Among 13 crystals with the Heusler structure, we seek one with a transverse speed of sound of 3.73 km/s within 0.08 km/s. The transverse speed of sound is calculated for one candidate at a time with PBEsol in Quantum ESPRESSO 7.5. The volume per atom of each candidate, known from earlier calculations, is listed below.

| candidate | volume per atom (Å³) |
|---|---|
| NbGaFe2 | 12.44 |
| LiIn2Ru | 16.53 |
| YCu2Pb | 18.33 |
| BeAlCo2 | 9.95 |
| Cs2HgSe | 37.49 |
| ScNi2Sn | 14.70 |
| AlGaCo2 | 11.30 |
| NbWMo2 | 15.83 |
| TaAlRu2 | 14.33 |
| MgNi2Sb | 14.18 |
| YAlAg2 | 19.11 |
| NbAlRu2 | 14.34 |
| Ca2AgSb | 25.62 |

Earlier results for crystals with the Heusler structure show that those with a larger volume per atom mostly have a lower transverse speed of sound. This tendency guides the choice of candidates. The first candidate is TaAlRu2, with a calculated transverse speed of sound of 3.46 km/s. The result being too low, the search proceeds to NbGaFe2, whose volume per atom of 12.44 Å³ is smaller. It returns 3.67 km/s. Accordingly, this is the crystal in question, and the search ends here.